One at a time, 16 films that contain gallium are calculated with PBE in Quantum ESPRESSO 7.5 until one shows an ionisation energy of 5.35 eV, within 0.06 eV.

Earlier calculations provide the mean nearest-neighbour distance for every candidate, as collected in the following table.

\begin{tabular}{lrrr}
\hline
candidate & crystal structure & film & mean nearest-neighbour distance (Å) \\
\hline
GaN(10-10) & wurtzite & 11.2 Å & 1.911 \\
GaIn2As2P(11-20) & P3m1 & 8.4 Å & 2.513 \\
GaAlN2(100) & Pmn2\_1 & 4.8 Å & 1.850 \\
Ga2In3P5(100) & I-4m2 & 8.2 Å & 2.458 \\
GaInO3(0001) & R-3 & 19.1 Å & 2.009 \\
ScAlGaN3(11-20) & P3m1 & 7.6 Å & 2.013 \\
AlGa3Sb2As2(11-20) & P3m1 & 10.5 Å & 2.520 \\
GaInAsP(11-20) & R3m & 6.2 Å & 2.486 \\
Ga4InAs5(11-20) & R3m & 8.3 Å & 2.492 \\
AlGaO3(0001) & R-3 & 17.9 Å & 1.882 \\
Al3Ga2As5(11-20) & R3m & 4.1 Å & 2.421 \\
InGaZnO4(11-20) & R3m & 6.7 Å & 1.959 \\
Al3Ga2As3P2(100) & Imm2 & 6.0 Å & 2.400 \\
Al3GaIn2N6(10-10) & P31m & 14.8 Å & 1.930 \\
AlGa2B2P5(11-20) & R3m & 7.2 Å & 2.136 \\
Al2GaInN4(100) & I-4 & 9.2 Å & 1.885 \\
\hline
\end{tabular}

Earlier results for films that contain gallium show that those with a larger mean nearest-neighbour distance mostly have a lower ionisation energy, which guides the choice among these candidates.

1. To begin with, GaInO3(0001) is calculated and yields 6.12 eV.
2. Since the result is too high, the next candidate has a larger mean nearest-neighbour distance. This is Al3Ga2As3P2(100), at 2.400 Å, and it gives 5.35 eV.

The crystal thus meets the target within the tolerance, and the search ended.